## Which of the crystals of three elements has the wanted maximum zone-centre phonon frequency without LO shift?

We look for a maximum zone-centre phonon frequency without LO shift of 402.9 cm⁻¹, to within 30.0 cm⁻¹, among 13 crystals of three elements, calculating the candidates one by one with PBE in VASP 6.6.1.

Each candidate comes with a known mean atomic mass, as listed below.

```
candidate          mean atomic mass (u)
Ga3AlN4 (Cmmm)                       37
RbLi3O2 (P-3m1)                      23
Y4PN3 (Pm-3m)                        54
Ga2InN3 (P-3m1)                      49
MgTiO3 (R3c)                         24
CsKBr2 (R-3m)                        83
AgBiS2 (R-3m)                        95
LiGaO2 (P6_3/mmc)                    27
AlBN2 (P-6m2)                        16
LiAsF6 (R-3)                         24
ZrTiO4 (P-42_1m)                     34
YAlN2 (R-3m)                         36
Al2GaSb3 (Imm2)                      81
```

Within crystals of three elements, earlier results show the mean atomic masses and maximum zone-centre phonon frequencies without LO shift mostly moving in opposite directions, with a higher mean atomic mass usually meaning a lower maximum zone-centre phonon frequency without LO shift. This is what guides our choice.

1. Ga3AlN4 goes first, with a maximum zone-centre phonon frequency without LO shift of 644.1 cm⁻¹.
2. Too high, so we move to a higher mean atomic mass and try Y4PN3 (54 u). Its result is 411.0 cm⁻¹.

This is the crystal we were looking for, and the search ends here.